Question: which of 10 crystals that contain germanium reaches a formation energy of -0.445 eV/atom, within 0.090 eV/atom? I compute candidates one by one using MACE-MPA-0 in MACE. Known volumes per atom from earlier calculations, one per candidate:

| candidate | structure | volume per atom (Å³) |
|---|---|---|
| HfGe2SnO8 | C222 | 12.629 |
| CoPtSiGe | Pmn2_1 | 14.285 |
| ZrGe3O8 | Pmmm | 10.696 |
| Zr3GeO8 | Pmmm | 10.931 |
| Cd2GeSn2O8 | C2/m | 14.257 |
| InGeSbSe4 | I-4m2 | 26.003 |
| PtGe3Se2S2 | Imm2 | 20.547 |
| HfGeO3 | P4mm | 14.193 |
| Cu2GeSe3 | Cm | 22.385 |
| CaGe2 | P6_3mc | 23.709 |

Guide for the choice: in earlier results for crystals that contain germanium, crystals with a larger volume per atom have mostly had a higher formation energy.

1. My first run is for PtGe3Se2S2. The formation energy is -0.130 eV/atom.
2. Above the target, so the next candidate should have a smaller volume per atom. Cd2GeSn2O8, at 14.257 Å³, gives -1.524 eV/atom.
3. Since the value falls short, I move to a larger volume per atom and choose CoPtSiGe (14.285 Å³). The result is -0.467 eV/atom.

It matches the target of -0.445 eV/atom, and I stop after three runs.